Using PBE+D3(BJ) in VASP, we vary the biaxial strain in the (0001) plane for HfVPtTe6 (P3m1) until its maximum atomic spin moment comes to 1.679 μB, within 0.004 μB. Keep in mind that runs can be done only at -0.75, 0, +0.75 and +1.5 %.

We start at 0 % and obtain 1.654 μB. This is too low, and one run does not tell us which way to go. A second run at −0.75 % gives 1.624 μB. From the last two runs, a linear estimate places the target at about +0.63 %. At +0.75 %, the nearest available setting, we obtain 1.681 μB. This is within the tolerance, so the search ends here.